Finding the pressure that gives CuSbC2O6 (R-3) the effective hole mass we want

At which pressure does CuSbC2O6 (R-3) reach an effective hole mass of 2.304 mₑ, within 0.009 mₑ? We answer that by running PBEsol calculations in VASP. We can only run it at 0, 1.5, 3 and 4.5 GPa, so those are the settings to pick from.

Starting at 3 GPa, we get 2.331 mₑ. The value is above the target, but one run doesn't tell us which way to move. At 1.5 GPa we get 2.412 mₑ. That step took us further off, so we switch sides and try 4.5 GPa. It gives 2.287 mₑ. No available setting hits the target. The results for 3 GPa and 4.5 GPa, which are next to each other, lie on either side of 2.304 mₑ, but both fall outside the tolerance. The closest is 4.5 GPa, with 2.287 mₑ. Linear interpolation between them gives about 3.9 GPa.